A screen of crystals that contain oxygen for a chosen band gap

The aim is to find, among 9 crystals that contain oxygen, a crystal with a band gap of 1.908 eV, accepted within 0.070 eV. Each candidate is calculated separately with PBE+D3(BJ), using SIESTA. For each candidate, the formation energy is already known from previous calculations and is listed below.

| candidate | structure | formation energy (eV/atom) |
|---|---|---|
| Na2Bi2SO3 | Imm2 | −1.20 |
| Li2O | antifluorite | −2.02 |
| Al2GaInO6 | Cm | −2.26 |
| MgZn6CdO8 | Cm | −1.56 |
| MgZn6O7 | Imm2 | −1.63 |
| MgGeO2 | P2_1/m | −1.83 |
| Cd4SO3 | P-43m | −0.93 |
| MgZnO2 | Pmc2_1 | −2.12 |
| MgZnO2 | R-3m | −2.20 |

For crystals that contain oxygen, earlier results indicate that the band gap is mostly smaller where the formation energy is higher. The search uses this to decide which candidate to try.

The first candidate is MgZn6CdO8, with a calculated band gap of 0.935 eV. The last result falls short of the target, so MgGeO2 is calculated next, with a lower formation energy of −1.83 eV/atom. It gives 2.023 eV. Since the value is too high, a candidate with a higher formation energy is chosen next. This is MgZn6O7, whose formation energy is −1.63 eV/atom, and its result is 1.103 eV. The search ends here without a match. Judging by the results so far and the rule that guided the search, the wanted crystal should have a formation energy between −1.83 eV/atom and −1.63 eV/atom, yet none of the untried candidates falls in that range. The closest result came from MgGeO2, at 2.023 eV.